Adjusting the pressure to obtain a chosen density for Si (Pm-3m)

At which pressure does the density of Si (Pm-3m) come to 3.20 g/cm³, within 0.01 g/cm³? This is determined here by calculations with LDA, carried out in SIESTA 5.4.2. Runs can be performed at 0, 2.5, 5 and 10 GPa, and at no settings in between.

The search begins at 5 GPa, with a result of 3.09 g/cm³. At this point the result is too low. It is known that pressure raises the density. This points the search toward 10 GPa, where the value is 3.20 g/cm³. This meets the target of 3.20 g/cm³ within the tolerance, so the search stops after two runs.